Using HSE06 in the unnamed plane-wave code, we calculate the density of states near the Fermi level of 13 crystals that contain niobium one after the other until one reaches 0.49 states/eV per atom within 0.02 states/eV per atom. All structures enter these calculations after a prior relaxation with r2SCAN.

Each candidate comes with a known mean atomic mass, listed here.

| candidate | structure | mean atomic mass (u) |
|---|---|---|
| NbIr3 | P6_3/mmc | 167.39 |
| NbRu3Si2 | P4/mmm | 75.38 |
| NbAl3Ni2 | P4/mmm | 48.54 |
| Nb5W2 | I4/mmm | 118.89 |
| ScNbC2 | R-3m | 40.47 |
| TaNbCN | Pmm2 | 74.97 |
| NbPtMo2 | P4/mmm | 119.97 |
| BaSrTiNbO6 | F-43m | 46.17 |
| Nb2V2CN3 | P3m1 | 42.72 |
| TiNbAlW | P4mm | 87.90 |
| TaNbCN | P-6m2 | 74.97 |
| Ti2NbMoSi4 | Pmm2 | 49.62 |
| NbWSi2C4 | P3m1 | 47.62 |

Within crystals that contain niobium, a crystal with a higher mean atomic mass mostly also has a higher density of states near the Fermi level, according to earlier results. The choice of the next candidate rests on this.

1. We take ScNbC2 first and obtain a density of states near the Fermi level of 0.11 states/eV per atom.
2. We are below the target and move to Nb5W2, whose mean atomic mass of 118.89 u is higher. This gives 0.83 states/eV per atom.
3. Drawing a straight line through the two latest results, we expect the target at a mean atomic mass of roughly 81.86 u. TiNbAlW, with 87.90 u, lies nearest among the rest. It yields 0.39 states/eV per atom.

After three runs, the search ends without a match. The results so far, together with the rule that guides the search, place the wanted crystal at a mean atomic mass between 87.90 u and 118.89 u, but none of the untried candidates falls in that range. The closest result belongs to TiNbAlW, at 0.39 states/eV per atom.